## Candidate search for a specified maximum zone-centre phonon frequency without LO shift among crystals that contain hafnium

This search looked for a crystal among 15 crystals that contain hafnium whose maximum zone-centre phonon frequency without LO shift was 594.0 cm⁻¹ to within 20.0 cm⁻¹. Each candidate was calculated separately with PET-OMat-S in UPET.

Earlier calculations had already given volume per atom for every candidate. These values are listed below.

| candidate | volume per atom (Å³) |
|---|---|
| Hf8N5 (P-4m2) | 14.35 |
| Hf3TiN2 (Cc) | 14.79 |
| Zr3HfN4 (P4/mmm) | 12.01 |
| ZrHf2N2 (R3m) | 14.17 |
| Zr2Hf2CN3 (R3m) | 12.14 |
| HfVO4 (P-4m2) | 10.49 |
| HfNbV2O8 (P2) | 12.87 |
| HfCo2WSi2 (Pmc2_1) | 13.44 |
| BaHfNiO4 (I4mm) | 13.55 |
| HfTi2VO8 (C222) | 12.29 |
| HfTaSi2 (R-3m) | 18.04 |
| HfSi2Ge3 (P3m1) | 24.06 |
| HfMnSi2 (Pmn2_1) | 14.36 |
| ZrHfSi4N6 (P3m1) | 10.64 |
| HfSi5Ge2C4 (Pmm2) | 14.46 |

The choice was guided by earlier results for crystals that contain hafnium: in most of them, a larger volume per atom came with a lower maximum zone-centre phonon frequency without LO shift.

ZrHfSi4N6 was calculated first and gave 856.8 cm⁻¹.

To bring the value down toward the target, HfTaSi2 was taken next for its larger volume per atom of 18.04 Å³. The result was 389.5 cm⁻¹.

A straight line through the last two results put the target at a volume per atom of about 14.80 Å³. Of the remaining candidates, Hf3TiN2 came nearest, with 14.79 Å³, and it gave 562.7 cm⁻¹.

The last two results, joined by a straight line, suggested a volume per atom of about 14.20 Å³. The next run was therefore for ZrHf2N2, at 14.17 Å³, and gave 486.2 cm⁻¹.

Contrary to the rule of thumb, ZrHf2N2 moved the result away from the target. This showed that volume per atom alone did not decide the outcome, and the search went on. To bring the value up toward the target, Zr2Hf2CN3 was taken next for its smaller volume per atom of 12.14 Å³. The result was 595.5 cm⁻¹.

This crystal met the tolerance, and the search ended with it. In total, five runs were made.